A value of the biaxial strain in the (100) plane is sought for which KNaZrN2 (P-4m2) has a volume per atom of 19.01 Å³, within 0.02 Å³. The volume per atom is calculated with PBEsol using Quantum ESPRESSO. Only the settings -2, -1, 0, +1 and +2 % can be used for runs.

A first calculation is made at 0 %, with the result 19.33 Å³. So far the value is too high. It is known that stretching a crystal usually gives it more volume, and the search is therefore moved to -1 %, where 19.20 Å³ results. A linear estimate from the last two results places the target near -2.5 %. The closest setting available is -2 %, which yields 19.01 Å³. The target of 19.01 Å³ is thus reached within the tolerance, and the search ends here.